The target is a lattice parameter a of 3.7315 Å for Ag (fcc), with a tolerance of 0.0300 Å. The share of Ag replaced by Cu is varied, and each setting is calculated with r2SCAN+D3(BJ)-ATM in the unnamed code. Only the values 0, 25, 75 and 100 % can be sampled in the calculations.

At 25 %, the first run gives 3.9768 Å. Too high so far. To find the direction, a second run is made at 100 %, giving 3.5631 Å. A linear estimate from the last two runs puts the target near 69 %. The closest setting is 75 %. It gives 3.7148 Å. The result is within the tolerance, so the search stops. In total we made three runs.

The following table gives all runs above, in the sequence in which they were made.

```
share replaced (%)   a (Å)
25                  3.9768
100                 3.5631
75                  3.7148
```